To settle which strain along [010] under uniaxial stress yields a volume per atom of 23.81 Å³ for ZnCd4SeS4 (Cm), within 0.02 Å³, a series of PBEsol calculations was run in GPAW 26.7.0. Because runs can only be performed at -2.4, -1.2, 0, +1.2 and +2.4 %, the question comes down to choosing among these settings.

At 0 %, the opening run comes out at 24.02 Å³. It is known that stretching a crystal usually gives it more volume. Since the value found so far is too high, the search shifts accordingly to -1.2 %, where the result is 23.93 Å³.

A linear estimate from the last two runs points to roughly -2.8 %, so the next run uses the nearest available setting, -2.4 %, and yields 23.82 Å³. The run at -2.4 % gives 23.82 Å³, close enough to 23.81 Å³. The search is complete.

The following table brings all of the runs together, keeping the order in which they were done.

| strain (%) | volume per atom (Å³) |
|---|---|
| 0 | 24.02 |
| -1.2 | 23.93 |
| -2.4 | 23.82 |